The aim was to find which of 11 films that contain nickel has a net spin moment per atom of 1.84 μB to within 0.08 μB. Candidates were calculated one after another with Quantum ESPRESSO at the PBE level.

Earlier calculations provide the mean nearest-neighbour distance for every candidate. These values are given below.

<table>
<tr><th>candidate</th><th>crystal structure</th><th>film</th><th>mean nearest-neighbour distance (Å)</th></tr>
<tr><td>MnNi2(110)</td><td>I4/mmm</td><td>7.5 Å</td><td>2.436</td></tr>
<tr><td>MnGaNi2(100)</td><td>I4/mmm</td><td>5.7 Å</td><td>2.478</td></tr>
<tr><td>Fe4Ni(010)</td><td>Fmmm</td><td>6.0 Å</td><td>2.450</td></tr>
<tr><td>NiPdIr(0001)</td><td>–</td><td>13 Å, Pd at the surface</td><td>2.593</td></tr>
<tr><td>Ni3Pt(001)</td><td>C2/c</td><td>5.5 Å</td><td>2.487</td></tr>
<tr><td>FeCoNi(100)</td><td>I4mm</td><td>6.2 Å</td><td>2.405</td></tr>
<tr><td>Fe2Co2NiPt(110)</td><td>P4/mmm</td><td>4.1 Å</td><td>2.382</td></tr>
<tr><td>NiRhIr(0001)</td><td>–</td><td>13 Å, Rh at the surface</td><td>2.574</td></tr>
<tr><td>NiCu(110)</td><td>CsCl type</td><td>8.0 Å</td><td>2.452</td></tr>
<tr><td>CoNi3PtRu(100)</td><td>–</td><td>13 Å, Ru at the surface</td><td>2.513</td></tr>
<tr><td>Mn2NiAg(110)</td><td>P4/mmm</td><td>4.1 Å</td><td>2.522</td></tr>
</table>

Earlier results for films that contain nickel show that those with a larger mean nearest-neighbour distance mostly have a smaller net spin moment per atom. This trend was used to guide the choice of candidates.

Initially, MnGaNi2(100) was calculated, and its net spin moment per atom was found to be 1.10 μB. Since the value fell short of the target, FeCoNi(100), with a smaller mean nearest-neighbour distance of 2.405 Å, was calculated next, yielding 1.77 μB. Since this result lies within the tolerance, the search was concluded with this crystal.